Aim: a crystal among 9 crystals that contain bismuth with a minimum direct gap of 1.5 eV, within 0.1 eV. Method: optB88-vdW in SIESTA, one candidate at a time. All structures used here had first been relaxed with PBEsol.

The table lists the known mean atomic mass of each candidate.

```
candidate     structure  mean atomic mass (u)
TlBiTeSe            R3m                 155.0
Cs2LiBiCl6        Fm-3m                  69.4
InBiS3           P2_1/m                  84.0
Bi2SeO2          I4/mmm                 105.8
AlBiO3              R3c                  56.8
K2BiPCO7         P2_1/m                  36.8
LiBiTeSe         Pmn2_1                 105.6
Ge2Bi2Te3Se2         Cm                 122.7
Sn2Bi2O7          Fd-3m                  69.8
```

I guide the choice by a trend seen in earlier results for crystals that contain bismuth: those with a higher mean atomic mass mostly have a smaller minimum direct gap.

1. I start with AlBiO3. Its minimum direct gap comes out as 3.0 eV.
2. Too high. The next candidate has a higher mean atomic mass: InBiS3 (84.0 u). The result is 1.5 eV.

This crystal is the one I was looking for, so the search ends here.